The question here is which pressure gives NaCNO (R3m) an elastic constant C13 of 19.78 GPa, to within 2.00 GPa. Calculations with PBEsol, run in VASP, are used to answer it. The possible settings for a run are limited to 0, 2, 4 and 8 GPa, so the answer has to be found among these values.

A first calculation at 8 GPa returns 61.72 GPa. The value obtained at the extreme setting used first is too high. This leaves only the settings on one side to be examined, beginning with 4 GPa, for which the calculation gives 42.50 GPa.

A linear estimate from the last two points puts the target near -0.7 GPa, so the run is made at 0 GPa, the closest setting available, and gives 20.68 GPa. That is within the tolerance, and no further run is needed.